Which of 13 crystals that contain germanium has a mean nearest-neighbour distance of 1.86 Å, within 0.03 Å? I worked through them one at a time with PBEsol calculations in SIESTA.

Here are the candidates with their known mean atomic mass:

| candidate | structure | mean atomic mass (u) |
|---|---|---|
| Hf3Si2GeN8 | Pm | 55 |
| ZrTiGe2 | Amm2 | 71 |
| Si2GeC | P3m1 | 35 |
| ZnCoRuGe | F-43m | 75 |
| Si2GeSnO8 | Immm | 31 |
| Ge3Sn4C3 | Imm2 | 73 |
| ZnCu2GeTe4 | I-42m | 97 |
| Si7Ge | Pm | 34 |
| Ge7Sn3C2 | Cm | 74 |
| TiNi3Si3Ge | Pm | 48 |
| TaRuGe | P-6m2 | 118 |
| LiCu2Ge | Heusler | 52 |
| In2GeS4 | I-4m2 | 62 |

Among crystals that contain germanium, a higher mean atomic mass has mostly gone with a larger mean nearest-neighbour distance in earlier results. I relied on that when picking candidates. I began with Si7Ge. Its mean nearest-neighbour distance comes out at 2.36 Å. This is too high, so a crystal with a lower mean atomic mass is next: Si2GeSnO8, with 31 u. It gives 1.83 Å. So this is the crystal I was looking for.